The goal is the share of Ge replaced by Si at which VMoGe4 (Cmme) has a volume per atom of 13.28 Å³, to within 0.09 Å³. Each run uses PET-OMat-S in UPET 0.3.1. Calculations can be done for 0, 25, 50, 87.5 and 100 % and for no other setting.

At 87.5 %, the result is 13.47 Å³.

The result lies above the target. Which way to move is not yet clear, so a second run follows at 50 %. It gives 14.17 Å³.

The linear estimate from the last two runs is about 98 %. We take 100 %, the nearest available, and obtain 13.25 Å³.

This meets the target, 13.28 Å³, within the tolerance. The search took three runs.

The runs, in the order they were carried out, are collected here.

```
share replaced (%)	volume per atom (Å³)
87.5	13.47
50	14.17
100	13.25
```